Which of 14 crystals of space group P-6m2 has a mean nearest-neighbour distance of 1.5765 Å, within 0.0600 Å? We calculate the mean nearest-neighbour distance candidate by candidate with PET-OMat-S+D3(BJ) in UPET.

The candidates and their known mean atomic mass are:

```
candidate   mean atomic mass (u)
MoSnS4                      57.1
La2ZnP2Te                   88.8
Ga4SeS3                     56.8
In2TeSe                    109.1
GaInSe2                     85.6
W2Se3S                     106.1
GaSe                        74.3
Cs2V2I3Br3                  98.8
GaTe                        98.7
AlB3N4                      14.4
AlB3As4                     44.9
GeSiC2                      31.2
B4PN3                       14.5
Ba3Se2S                    100.3
```

Among crystals of space group P-6m2, a higher mean atomic mass mostly goes with a larger mean nearest-neighbour distance, according to earlier results. We use this to pick the next candidate.

The first candidate is Ga4SeS3, and its mean nearest-neighbour distance comes out as 2.3787 Å.

To lower the result, we pick AlB3N4, whose mean atomic mass is lower at 14.4 u. The calculation gives 1.5619 Å.

The value meets the target of 1.5765 Å within the tolerance, so this crystal is the one we want.